We want to find, among 12 crystals that contain hafnium, one with a mean nearest-neighbour distance of 2.4577 Å give or take 0.0200 Å. Each candidate is calculated in turn using VASP with r2SCAN.

We already have the mean atomic mass of all candidates. Here it is:

```
candidate	structure	mean atomic mass (u)
Y4Zr3HfO14	R-3m	46.90
Hf2CN	P-3m1	95.75
Hf3NiSi4	Pm	88.31
Hf3Nb2S10	I4/mmm	69.46
ZrHf2CN2	Imm2	81.37
HfSnPb2O6	Pmm2	80.76
Hf4Nb2CN5	P-3m1	81.82
ZrHfNbAlO8	I-4	43.13
Zr2Hf2NbN5	I4/mmm	70.24
HfNb5N6	P-6m2	60.59
HfZnAl2N4	Pm	44.23
Sr2ZrHfO6	C2/m	54.09
```

Previous results for crystals that contain hafnium show mean nearest-neighbour distance mostly increasing with mean atomic mass, so the candidates are chosen with that in mind. The first candidate is Zr2Hf2NbN5, and its mean nearest-neighbour distance comes out at 2.2349 Å. We need to go up, so we try Hf3NiSi4, whose mean atomic mass of 88.31 u is higher. The calculation gives 2.4652 Å. This is the crystal we were looking for, and the search ends here.